Screening crystals of space group P1 by transverse speed of sound

Among 8 crystals of space group P1, we look for a crystal whose transverse speed of sound equals 2.349 km/s within 0.100 km/s. Each candidate is calculated in turn with PBE in VASP 6.6.1.

We collect the mean nearest-neighbour distance of the candidates, taken from earlier calculations, in the following table.

| candidate | mean nearest-neighbour distance (Å) |
|---|---|
| SiGe3N4O2 | 1.75 |
| TiSi2GeN4O2 | 1.71 |
| Li2AsPSe4 | 2.43 |
| Si5C7 | 1.73 |
| Ba2SeS3 | 2.53 |
| ZrHf3O8 | 2.08 |
| Ba2Se3S | 2.66 |
| ScInSiGeO7 | 1.77 |

The choice follows a trend from earlier results for crystals of space group P1: those with a larger mean nearest-neighbour distance mostly show a lower transverse speed of sound. The first candidate, TiSi2GeN4O2, gives 4.301 km/s. This is too high, so we turn to a crystal with a larger mean nearest-neighbour distance: ZrHf3O8, with 2.08 Å, gives 3.280 km/s. The straight line through the last two results meets the target at a mean nearest-neighbour distance of about 2.42 Å, so Li2AsPSe4, with 2.43 Å, comes next. It gives 1.851 km/s. Search terminated without result. From the results so far and the search rule, the sought crystal should have a mean nearest-neighbour distance between 2.08 Å and 2.43 Å. None of the untried candidates falls in this interval. Closest value obtained: 1.851 km/s, for Li2AsPSe4.